**Minimum direct gap of ScGaSiGeO7 (P1) versus biaxial strain in the (001) plane: search for a target value**

We search for the biaxial strain in the (001) plane that brings the minimum direct gap of ScGaSiGeO7 (P1) to 4.755 eV, within 0.004 eV, using r2SCAN+D3(BJ)-ATM calculations in the unnamed plane-wave code. The underlying structures come from a prior relaxation with r2SCAN. Calculations are available only at -3, -2, -1 and 0 %.

The first run, at -3 %, gives 4.763 eV. With the value of the first run too high at the extreme setting, the search can proceed in one direction only. It continues with -1 %, giving 4.720 eV. The target lies between the results at -3 % and -1 %, so -2 % is tried next. It gives 4.754 eV. This is within tolerance of the target, 4.755 eV, and the search ends after three runs.